We search 13 crystals of two elements for one with a minimum direct gap of 2.73 eV, within 0.20 eV, and calculate each candidate in turn with r2SCAN in the unnamed code. Previous calculations supply the mean nearest-neighbour distance for all candidates. We list them here.

```
candidate    structure  mean nearest-neighbour distance (Å)
SiGe5             Imm2                                 2.42
AlSb       zinc blende                                 2.67
Si7Sn            P-43m                                 2.40
ZnTe               R3m                                 2.65
GeO2              Pbcn                                 1.87
MgO                R3m                                 1.97
Na3As         P6_3/mmc                                 2.94
AlN                R3m                                 1.89
MgO               R-3m                                 2.10
SiGe              C2/m                                 2.38
SiC           wurtzite                                 1.88
Bi2O3             Fdd2                                 2.15
YN           rock salt                                 2.45
```

Earlier results for crystals of two elements suggest a rule of thumb. If the mean nearest-neighbour distance is larger, the minimum direct gap is mostly smaller, and this steers the search. We start with AlN, which gives 4.85 eV. We need a lower result, so we take SiGe, with a larger mean nearest-neighbour distance of 2.38 Å. The calculation gives 1.11 eV. Fitting a straight line to the last two results gives about 2.17 Å for the mean nearest-neighbour distance. The closest candidate left is Bi2O3 (2.15 Å), which yields 2.83 eV. This crystal matches the target of 2.73 eV, and the search ends.